**A prescribed density of states near the Fermi level for Zr2Cu (C2/m) and the share of Zr replaced by Hf required to reach it**

For Zr2Cu (C2/m), the share of Zr replaced by Hf is sought at which the density of states near the Fermi level amounts to 0.926 states/eV per atom, with a tolerance of 0.001 states/eV per atom. Calculations with r2SCAN in the unnamed plane-wave code serve to find it. The geometries had been obtained in advance by relaxation with PBEsol. The settings open to calculation are restricted to 0, 25, 50, 75 and 100 %.

The search is begun at 50 %, where 0.911 states/eV per atom is obtained.

This falls short of the target, but one run alone does not reveal how the value responds to the setting. A second run at 100 % gives 0.824 states/eV per atom.

This step proved to be in the wrong direction. The next calculation, on the opposite side at 25 %, gives 0.923 states/eV per atom.

The target has been approached but not reached, and the next run is accordingly made further on, at 0 %. The result is 0.926 states/eV per atom.

Since this falls within the tolerance, the search is complete, four runs having been made.